### Finding the share of Sc replaced by Li that gives ScPd (CsCl type) a target mean nearest-neighbour distance

The mean nearest-neighbour distance of ScPd (CsCl type) depends on the share of Sc replaced by Li, and PET-OMAD-S runs in UPET 0.3.1 are used to find where it reaches 2.7163 Å, within 0.0100 Å. Calculations can be performed at 0, 25, 50, 75 and 100 % only.

The initial run is made at 25 % and gives 2.7761 Å. This is too high, and one run does not show which way to go. A second run at 75 % gives 2.6289 Å. From the last two runs, a linear estimate places the target at about 45 %. At 50 %, the nearest setting available, the result is 2.7232 Å. This value is close enough to the target, and the search stops here.